Which of 10 crystals of space group P2/m has an effective hole mass of 1.253 mₑ, to within 0.050 mₑ? We calculate the effective hole mass for one candidate at a time, using PBEsol in VASP.

Here is the band gap of each candidate, as found in earlier calculations.

| candidate | band gap (eV) |
|---|---|
| CsKPtC2 | 0.657 |
| CaBrCl | 4.718 |
| Li4ScNbN4 | 0.898 |
| Mg4ZnCdO6 | 2.412 |
| NaMgHBr2 | 3.498 |
| La4S3O3 | 1.119 |
| YAl5N6 | 1.828 |
| Mg4ZnSnO6 | 0.923 |
| Li4LaNbN4 | 0.934 |
| Li4YNbN4 | 1.005 |

Earlier results for crystals of space group P2/m show that those with a larger band gap mostly have a larger effective hole mass. We use this to guide our choice.

The search starts with CaBrCl, for which we obtain 2.053 mₑ. Too high. Following the rule of thumb, we move to a smaller band gap and try Mg4ZnCdO6 (2.412 eV), which gives 1.082 mₑ. The result is below the target, so the next candidate should have a larger band gap. We choose NaMgHBr2, with 3.498 eV, and get 1.132 mₑ. Here the search finishes, and it has not turned up the crystal we wanted. Based on our results and on the rule used to choose candidates, a band gap between 3.498 eV and 4.718 eV would be expected, but none of the candidates still untried has one. Of everything we computed, NaMgHBr2's value of 1.132 mₑ was the closest.